The task was to determine the strain along [1-100] under uniaxial stress that brings the volume per atom of Mo2SeS3 (P3m1) to 18.180 Å³ within 0.030 Å³. I used MACE-MPA-0+D3(BJ) in MACE for this. The calculations can only be carried out at -3, -1.5, 0, +1.5 and +3 %, so the answer is limited to these settings.

At 0 %, the first calculation gave 18.318 Å³.

It is known that stretching a crystal usually gives it more volume. As the value was too high, the next run used -3 %, and the result was 18.053 Å³.

Drawing a straight line through the last two results, one arrives at about -1.6 %. The closest setting available is -1.5 %, and it gave 18.168 Å³.

As this is within the tolerance, no further runs were needed. The search took three runs in total.